**Selecting from crystals that contain aluminium by formation energy**

Task: find which of 12 crystals that contain aluminium had a formation energy of -1.536 eV/atom, within 0.100 eV/atom. The formation energy was calculated with SevenNet-0 in SevenNet, one candidate at a time. Values of volume per atom from earlier calculations, one per candidate:

```
candidate              volume per atom (Å³)
Ba3HfAl2O8 (Cm)                        13.8
Mn2Al2SiGe (P4mm)                      14.4
Zn2Al3GaO8 (R-3m)                      10.0
Al3GaO6 (Cm)                           10.0
Sc3Al2N5 (I4/mmm)                      10.4
AlGa2InO6 (R3)                         10.4
Sc4AlN5 (C2/m)                         10.9
AlInHg (half-Heusler)                  25.6
AlInO3 (R3m)                           11.3
NaAlPt3 (P6/mmm)                       17.5
TaAlO4 (C2/c)                           9.6
Y2Sc6AlInN10 (Pm)                      12.0
```

For crystals that contain aluminium, earlier results showed volume per atom and formation energy rising together: where the volume per atom was larger, the formation energy was mostly higher as well. The candidates were chosen accordingly. Started with Mn2Al2SiGe, which gave -0.294 eV/atom. Result too high. Moved to a smaller volume per atom with TaAlO4 (9.6 Å³): -2.878 eV/atom. The last two results, joined by a straight line, placed the target near a volume per atom of 12.1 Å³. The nearest candidate left, Y2Sc6AlInN10 at 12.0 Å³, was run next and gave -1.567 eV/atom. The value fell within the tolerance, so the search ended with this crystal.